### Identification of a crystal with a given elastic constant C12 among crystals of space group I4/mmm that contain copper

The aim was to identify, among 12 crystals of space group I4/mmm that contain copper, a crystal whose elastic constant C12 equals 155.6 GPa to within 8.0 GPa. Calculations at the r2SCAN level were run with the unnamed code for one candidate at a time. From earlier calculations, the following values of mean nearest-neighbour distance are available for the candidates.

| candidate | mean nearest-neighbour distance (Å) |
|---|---|
| Ta2CuRu | 2.758 |
| SrCu2S2 | 2.540 |
| V7Cu | 2.533 |
| NiCu2Pt | 2.577 |
| AlCu2 | 2.521 |
| BaCu2S2 | 2.566 |
| Al4Co2CuRu | 2.456 |
| Ta2CuIr | 2.781 |
| Cu2PtRh | 2.614 |
| AlCu5Au2 | 2.551 |
| Zn2AlCu5 | 2.555 |
| Cu2PbS2 | 2.541 |

Among crystals of space group I4/mmm that contain copper, a larger mean nearest-neighbour distance has mostly been found together with a higher elastic constant C12 in earlier results. The choice of the next candidate is guided by this.

For NiCu2Pt, calculated first, the result was 192.7 GPa. The value exceeds the target. Accordingly, V7Cu, whose mean nearest-neighbour distance is smaller at 2.533 Å, was calculated next and yielded 158.6 GPa. This crystal is therefore the one that was sought, and the search is ended.